Band gap of GaSe (P6_3/mmc) as a function of biaxial strain in the (0001) plane

The aim is to find the biaxial strain in the (0001) plane at which GaSe (P6_3/mmc) has a band gap of 1.00 eV, within 0.03 eV. Method: HSE06@PBE in GPAW. All geometries come from an earlier relaxation with PBE+D3(BJ). Calculations can be done at 0, +0.8, +1.6 and +2.4 % and at no other setting.

First run: 0 %, result 1.60 eV. Starting at the extreme setting left a value that is too high. Every remaining setting lies on one side. The next run uses +1.6 % and gives 1.19 eV.

A linear estimate from the last two runs puts the target near +2.34 %. The closest setting, +2.4 %, gives 1.00 eV. This meets the target of 1.00 eV within the tolerance, and the search ends after three runs.